# Matching a target band gap within crystals that contain tin

Candidates from 13 crystals that contain tin are calculated one by one with HSE03 in the unnamed code until one has a band gap of 2.99 eV within 0.20 eV. All crystal structures were relaxed beforehand with PBEsol. The table gives the known mean atomic mass of each candidate.

| candidate | mean atomic mass (u) |
|---|---|
| Si3GeSnC (P1) | 47.93 |
| BaCaSn2O6 (P4/mmm) | 51.08 |
| SrSnSe3 (P6_3/mmc) | 88.65 |
| CaSn3S4 (Pm-3m) | 65.56 |
| BaSrZrSnO6 (F-43m) | 53.09 |
| CaSn3Se2S2 (P4/mmm) | 77.28 |
| Ce3SnO8 (C2/m) | 55.59 |
| GeSnPb2Se4 (P4/mmm) | 115.20 |
| SnPbSeS (P2/m) | 109.24 |
| TiSnPb2O6 (P2_1/c) | 67.70 |
| Na8Ti3SnO12 (C2) | 26.59 |
| Si2Sn (Cm) | 58.29 |
| MoSiSn (P3_212) | 80.92 |

Among crystals that contain tin, a higher mean atomic mass has mostly gone with a smaller band gap in earlier results. The choice is guided by this.

BaSrZrSnO6 comes first and gives 5.77 eV. A higher mean atomic mass should lower the result, so SrSnSe3 (88.65 u) is calculated next, giving 0.00 eV. From the last two results, a straight line suggests a mean atomic mass of about 70.22 u. TiSnPb2O6, with 67.70 u, is nearest among the rest and gives 2.47 eV. Linearly, the last two results point to a mean atomic mass of about 63.29 u. Among the remaining candidates, CaSn3S4 (65.56 u) is closest. It gives 0.00 eV. The result for CaSn3S4 moved away from the target, against the rule of thumb, so the mean atomic mass is not all that counts. The search continues. Since the result is too low, we turn to a lower mean atomic mass and take Ce3SnO8 (55.59 u). It gives 3.07 eV. The search therefore ends here, with this crystal as the one sought.